Finding a crystal with a chosen density among crystals of space group C2/m

Among 11 crystals of space group C2/m, we search for one with a density of 8.20 g/cm³ within 0.30 g/cm³, calculating each candidate separately with PBEsol in VASP. Below, the table lists the mean atomic mass of each candidate, which is already known.

| candidate | mean atomic mass (u) |
|---|---|
| Y2InCu3O6 | 48 |
| Si3SnO8 | 28 |
| ZrRuN2 | 55 |
| Ru3WO8 | 51 |
| Na3Sc2InS6 | 39 |
| Co3AuSn4 | 106 |
| SnPb4Te4S | 149 |
| Al3Cu4 | 48 |
| Mg3ZnO4 | 25 |
| WMo6 | 109 |
| Ta5VC6 | 86 |

Among crystals of space group C2/m, a higher mean atomic mass has mostly come with a higher density in earlier results. The search used this to decide which candidate to try. Y2InCu3O6 is calculated first, with a result of 5.46 g/cm³. Because this is too low, we move to a higher mean atomic mass and calculate Ta5VC6, whose mean atomic mass is 86 u. This gives 13.34 g/cm³. A straight line through the last two results suggests a mean atomic mass near 61 u. Of those remaining, ZrRuN2 (55 u) is closest, and it gives 8.81 g/cm³. The last two results give a linear estimate of about 51 u for the mean atomic mass. Among the candidates left, Ru3WO8 is closest with 51 u, and its result is 8.06 g/cm³. This is within the tolerance, and the search ended after four runs with this crystal.